Si3Ge3SnC (Amm2): the share of Si replaced by Pb needed for a target formation energy

The aim is the share of Si replaced by Pb at which the formation energy of Si3Ge3SnC (Amm2) comes to 0.206 eV/atom, within 0.020 eV/atom. The runs use r2SCAN in the unnamed plane-wave code. No setting other than 0, 33.3, 66.7 and 100 % can be run.

A first calculation at 66.7 % returns 0.466 eV/atom. Above the target, and with one run the way to go is unclear. The run at 100 % gives 0.583 eV/atom.

The direction was wrong. At 0 %, on the other side, the value is 0.210 eV/atom. This is within the tolerance, so the search ends.